The aim was a density of 11.52 g/cm³ for TaVN2 (Imm2), within 0.01 g/cm³, by adjusting the strain along [010] under uniaxial stress. All runs were PET-OMAD-S calculations in UPET 0.3.1. Bear in mind that the only settings available for runs are -4.5, -3, -1.5 and 0 %.

I started at -1.5 %, which gave 11.33 g/cm³. Because stretching a crystal usually lowers its density, a value that is too low tells you which side of the range to search. I therefore went to -3 % and got 11.43 g/cm³. A straight line through the last two runs reaches the target at about -4.4 %. The nearest available setting is -4.5 %, which gave 11.52 g/cm³. That falls within the tolerance, so no further runs were needed.